Selection from crystals of three elements on the basis of entropy at 298 K

Which of 10 crystals of three elements has an entropy at 298 K of 31.56 J/(K·mol of atoms), within 0.60 J/(K·mol of atoms)? Candidates are calculated one by one, using PBEsol in VASP 6.6.1.

The mean nearest-neighbour distance of each candidate is known from earlier calculations and is listed below.

\begin{tabular}{lrr}
\hline
candidate & structure & mean nearest-neighbour distance (Å) \\
\hline
SrBrF & P4/nmm & 2.7304 \\
La2PSe & P4/mmm & 2.9929 \\
AlCuAg & P3m1 & 2.6000 \\
TaCu2Ir & P4/mmm & 2.6237 \\
Mg2TeSe & P-4m2 & 2.6415 \\
KZnF3 & cubic perovskite & 2.1972 \\
ScInAu2 & Heusler & 2.8952 \\
IrSbSe & P2\_13 & 2.5582 \\
K4ZnAs2 & R-3m & 2.8961 \\
Al2HgS4 & I-4 & 2.3038 \\
\hline
\end{tabular}

Past results for crystals of three elements suggest that a larger mean nearest-neighbour distance mostly means a higher entropy at 298 K, and this is used to guide the search.

The first calculation, for TaCu2Ir, yields 37.32 J/(K·mol of atoms).

Since the value is too high, the search moves to a smaller mean nearest-neighbour distance and takes Al2HgS4 (2.3038 Å), which yields 28.93 J/(K·mol of atoms).

Next comes IrSbSe, chosen for its larger mean nearest-neighbour distance of 2.5582 Å because the last result was too low, and it yields 31.81 J/(K·mol of atoms).

That identifies the crystal sought. The search is complete after three runs.